At what strain along [001] under uniaxial stress does the density of Ba2LaCu3O7 (Pmmm) reach 6.636 g/cm³, within 0.005 g/cm³? We answer this with calculations using PBEsol in SIESTA. Only the following settings are available for runs: 0, +1, +2 and +3 %.

The run at +1 % comes first and gives 6.710 g/cm³. Here stretching a crystal usually lowers its density. With the value so far too high, that places the next run at +2 %, and the result there is 6.673 g/cm³.

The linear estimate from the last two runs is about +3.0 %. The nearest setting we can use is +3 %, and it yields 6.638 g/cm³. This result is close enough to the target of 6.636 g/cm³, and we stop here after three runs.